**Search over pressure for a target mean nearest-neighbour distance of Hf2SnSe6 (Immm)**

It is to be determined at which pressure the mean nearest-neighbour distance of Hf2SnSe6 (Immm) is 2.7303 Å, with a tolerance of 0.0020 Å. MACE-MPA-0 calculations in MACE 0.3.16 are used for this. Calculations can be carried out only at the following settings: 0, 1, 2 and 4 GPa.

A first run was made at 2 GPa, giving 2.7489 Å. The value obtained so far is too high. Since pressure usually brings the atoms closer together, the next run is made with 4 GPa, which gives 2.7308 Å. This agrees with the target of 2.7303 Å within the tolerance. The search is therefore completed, after two runs.